Which of 9 films that contain silicon has a work function of 4.16 eV, within 0.02 eV? The work function is calculated for one candidate at a time with PBEsol in GPAW 26.7.0. Earlier calculations provide these values of the mean nearest-neighbour distance:

| candidate | crystal structure | film | mean nearest-neighbour distance (Å) |
|---|---|---|---|
| NiPtSiGe(100) | Pmn2_1 | 7.1 Å | 2.3333 |
| MoSi2(0001) | P6_222 | 13.1 Å | 2.5032 |
| Si2Ge2SnC(010) | Imm2 | 3.8 Å | 2.2763 |
| NbSi2(0001) | P6_222 | 13.1 Å | 2.5672 |
| ZrHfSiGe(100) | Pmn2_1 | 5.7 Å | 2.5744 |
| ZrTiSi2Ge2(100) | C2 | 4.4 Å | 2.5364 |
| WSiGe(110) | I4mm | 4.6 Å | 2.5303 |
| ZrTiSi4(001) | P2/c | 8.5 Å | 2.5198 |
| TiSiGe(100) | Fdd2 | 6.1 Å | 2.5133 |

Within films that contain silicon, the work function is mostly smaller where the mean nearest-neighbour distance is larger. Earlier results show this trend. It guides which candidate comes next. First candidate: NiPtSiGe(100), with a work function of 4.79 eV. This is too high. A crystal with a larger mean nearest-neighbour distance is next: ZrTiSi2Ge2(100), with 2.5364 Å. It gives 4.16 eV. The search ends with this crystal, after two runs. Its result is within the tolerance.